For CaZn2 (Imma), the aim was to find the pressure at which the mean nearest-neighbour distance came to 2.717 Å, to within 0.002 Å. This was done by calculations with PBEsol, using VASP. Calculations could be performed at 0, 1, 2 and 3 GPa, and at these settings alone.

The first run, at 0 GPa, gave 2.751 Å. The value obtained so far was too high. Since pressure usually brings the atoms closer together, the next run used 1 GPa, which gave 2.734 Å. A straight line through the last two runs reached the target at about 2.0 GPa. The nearest available setting was 2 GPa, which gave 2.718 Å. With this value inside the tolerance, the search was complete after three runs.

The entries in the table below follow the sequence in which the calculations were performed.

| pressure (GPa) | mean nearest-neighbour distance (Å) |
|---|---|
| 0 | 2.751 |
| 1 | 2.734 |
| 2 | 2.718 |